Finding the share of Ti replaced by Sc that gives Ti4Si3Ge (Cmmm) a chosen lattice parameter b

This section looks for the share of Ti replaced by Sc at which Ti4Si3Ge (Cmmm) has a lattice parameter b of 8.16 Å. A deviation of 0.01 Å is allowed. The calculations use PET-OMAD-S in UPET 0.3.1. Runs are possible only at the following settings: 0, 6.25, 12.5 and 25 %.

The search begins at 12.5 %. Here the result is 8.30 Å. The first result is too high. It is not yet clear which way to go. To find out, a run at 0 % follows. It gives 8.42 Å.

Following a straight line through the last two points, the target lies near 27.1 %. The next run is therefore at 25 %. It gives 8.16 Å. This result is within the tolerance of the target. The search ends here.